This search identifies, among 10 crystals that contain magnesium, a crystal whose density equals 3.0 g/cm³ within 0.1 g/cm³, calculating one candidate at a time (HSE06, the unnamed code).

The table gives the known mean atomic mass of every candidate.

| candidate | structure | mean atomic mass (u) |
|---|---|---|
| Y3Mg2In | P-3m1 | 72 |
| MgCdTe2 | P-4m2 | 98 |
| MgCdSe2 | P-3m1 | 74 |
| MgTiF6 | R-3 | 23 |
| Mg3HgTe4 | P-43m | 98 |
| Mg5SeS4 | C2/m | 33 |
| Mg2Cd3Se5 | I-4m2 | 78 |
| Mg5ZnTe6 | P-31m | 79 |
| MgScZn2 | Heusler | 50 |
| Mg4Cd5HgTe10 | C222 | 107 |

Among crystals that contain magnesium, a higher mean atomic mass has mostly gone with a higher density in earlier results, and this guides the search. For Mg4Cd5HgTe10, the first candidate, the density is 5.1 g/cm³. The result exceeds the target. Next is MgScZn2, with a lower mean atomic mass of 50 u, which yields 4.6 g/cm³. Too high. A lower mean atomic mass is needed, so MgTiF6 (mean atomic mass 23 u) is calculated, giving 2.7 g/cm³. From a straight line through the last two points, the target lies at a mean atomic mass near 27 u. We calculate Mg5SeS4 (33 u) and obtain 3.0 g/cm³. This crystal fulfils the requirement, and the search is complete after four runs.